**Screening crystals that contain cobalt by formation energy**

Among 9 crystals that contain cobalt, we look for one with a formation energy of -0.360 eV/atom, to within 0.020 eV/atom. Each candidate is calculated in turn, with PBEsol in GPAW. Here is the mean nearest-neighbour distance for each candidate, taken from earlier calculations.

| candidate | structure | mean nearest-neighbour distance (Å) |
|---|---|---|
| In3CoNi2 | Cmmm | 2.5715 |
| CoPdSiGe | P4mm | 2.4159 |
| Co5Ir3 | Cmm2 | 2.4754 |
| HfTaCo4Ge4 | Cmmm | 2.3925 |
| CoRu2Mo | P-6m2 | 2.5756 |
| CoPt | WC type | 2.6160 |
| CoNiMoSi3 | R3m | 2.3311 |
| Al2Co | P-3m1 | 2.4344 |
| ZnCoTe2 | R-3m | 2.6423 |

Among crystals that contain cobalt, a larger mean nearest-neighbour distance mostly goes with a higher formation energy, according to earlier results. That helps us pick the next candidate.

1. Starting with Co5Ir3, we get 0.050 eV/atom.
2. Since the result is above the target, we pick HfTaCo4Ge4, with a smaller mean nearest-neighbour distance of 2.3925 Å. Result: -0.311 eV/atom.
3. Too high, so we move to a smaller mean nearest-neighbour distance and try CoNiMoSi3 (2.3311 Å), which gives -0.345 eV/atom.

That matches -0.360 eV/atom within the tolerance, so this crystal is our answer.